For ReW (Cmmm), the biaxial strain in the (100) plane giving a volume per atom of 15.65 Å³ within 0.03 Å³ is located with r2SCAN calculations in GPAW 26.7.0. Runs are restricted to -2, -1, 0, +1 and +2 %, and no other settings can be used.

The first run, at 0 %, gives 15.35 Å³.

It is known that stretching a crystal usually gives it more volume. With the current value too low, +2 % was therefore chosen next, and 15.65 Å³ was obtained.

The target of 15.65 Å³ is thus met within the tolerance, and the search is concluded after two runs.